**Choosing the biaxial strain in the (111) plane for a set density in LaTe (rock salt)**

The task is to find the biaxial strain in the (111) plane at which LaTe (rock salt) has a density of 6.51 g/cm³, within 0.01 g/cm³. The calculations use r2SCAN in the unnamed code. Results can be obtained at -4.5, -3, -1.5 and 0 % only.

At -4.5 %, the first calculation gives 6.64 g/cm³. So far the value is too high. It is known that stretching a crystal usually lowers its density. This points to -3 % as the next setting. The result is 6.57 g/cm³. By a straight line through the last two results, the target lies at about -1.7 %. The nearest setting available is -1.5 %. There the result is 6.51 g/cm³. The result is close enough to the target. No further runs are needed.